The task is to identify, from 10 sheets that contain selenium, a crystal whose interlayer binding energy equals 0.2751 J/m² within 0.0050 J/m². I proceed candidate by candidate, calculating the interlayer binding energy with r2SCAN+D3(BJ) in GPAW 26.7.0.

I begin with the layer spacing of the candidates, known from earlier calculations and given in the table below.

\begin{tabular}{lrr}
\hline
candidate & form & layer spacing (Å) \\
\hline
GaInSe2 & parallel, Se over Se & 8.957 \\
SnSeS & parallel, S over S & 6.106 \\
In2SeS & parallel, S over Se & 9.042 \\
SnSe2 & parallel, Se over a deeper Se & 6.244 \\
Ga2TeSe & parallel, Se over a hollow & 8.285 \\
GaInTeSe & turned 180°, Te over a hollow & 8.447 \\
HfTeSe & parallel, Se over Se & 6.523 \\
TiSe2 & parallel, Se over Se & 6.649 \\
GaSe & parallel, Se over Ga & 8.041 \\
Al2SeS & parallel, Se over a hollow & 8.090 \\
\hline
\end{tabular}

Among sheets that contain selenium, a larger layer spacing has mostly gone together with a lower interlayer binding energy in earlier results, and I let this guide my choice.

For Ga2TeSe, the first candidate, I obtain 0.2409 J/m². The result is below the target. Moving to a smaller layer spacing, I took GaSe, at 8.041 Å, which gives 0.2487 J/m². Too low. The next choice is therefore TiSe2, with a smaller layer spacing of 6.649 Å. Its result is 0.2679 J/m². On a linear estimate, the target corresponds to a layer spacing of about 6.127 Å. Among the candidates not yet tried, SnSeS is closest with 6.106 Å. Its result is 0.2751 J/m². This crystal is the one sought, and four runs were enough to find it.